Using PBEsol+D3 in SIESTA 5.4.2, we look for the pressure at which the minimum direct gap of AlSb (zinc blende) equals 2.45 eV to within 0.04 eV. Keep in mind that calculations can be run only at 0, 2, 4 and 6 GPa, so the answer has to be one of these settings.

At 4 GPa, the first calculation gives 2.17 eV. Too low so far. We need a second point to see the trend, and a run at 2 GPa gives 1.90 eV. From the last two runs, a linear estimate gives about 6.1 GPa. At 6 GPa, the nearest available setting, the result is 2.42 eV. This is within the tolerance, so the search ends here.